Target: a volume per atom of 27.89 Å³ within 0.01 Å³ for Cd8TeSe3S4 (Pm). Variable: strain along [001] under uniaxial stress. Calculations: MACE-MPA-0+D3(BJ), MACE 0.3.16. Restriction: the setting is limited to -1, 0, +1 and +2 %.

Starting at 0 %: 27.73 Å³. The value so far is too low. Since stretching a crystal usually gives it more volume, the next setting is +1 %, on the side this indicates. It gives 27.82 Å³. By a straight line through the last two points, the target lies at about +1.8 %. Next run at +2 %, the nearest possible setting, gives 27.89 Å³. The result lies within the tolerance around the target 27.89 Å³. The search stops after three runs.